# Searching crystals that contain copper for a chosen maximum zone-centre phonon frequency without LO shift

Which of 11 crystals that contain copper has a maximum zone-centre phonon frequency without LO shift of 717 cm⁻¹, within 20 cm⁻¹? To find out, the maximum zone-centre phonon frequency without LO shift is calculated with SevenNet-l3i5 in SevenNet 0.13.0, one candidate at a time.

The table shows the mean nearest-neighbour distance for every candidate, taken from earlier calculations.

| candidate | structure | mean nearest-neighbour distance (Å) |
|---|---|---|
| SrCuBiSe3 | Cmcm | 2.70 |
| HfCu4SnO8 | P2/m | 1.95 |
| ScGa3Cu4O8 | P-3m1 | 1.90 |
| Cu5AgSn2 | Amm2 | 2.67 |
| ZnCuF4 | Cmmm | 1.97 |
| HfCu2HgS4 | I-42m | 2.38 |
| CoCuAu2Sn4 | P2/m | 2.66 |
| AlCu2Ir | Cmmm | 2.53 |
| TiNbCu2 | P2/m | 2.64 |
| Cu3SbS4 | I-42m | 2.32 |
| Al3NiCuPt | P4mm | 2.57 |

Within crystals that contain copper, earlier results link a larger mean nearest-neighbour distance to a lower maximum zone-centre phonon frequency without LO shift in most cases. That link steers the choice.

Calculated first, SrCuBiSe3 yields a maximum zone-centre phonon frequency without LO shift of 156 cm⁻¹.

That is too low, so the next candidate should have a smaller mean nearest-neighbour distance: HfCu4SnO8, at 1.95 Å. It gives 678 cm⁻¹.

The result lies below the target. We move to a crystal with a smaller mean nearest-neighbour distance, ScGa3Cu4O8 (1.90 Å), and get 723 cm⁻¹.

This is the crystal the search was looking for, found after three runs.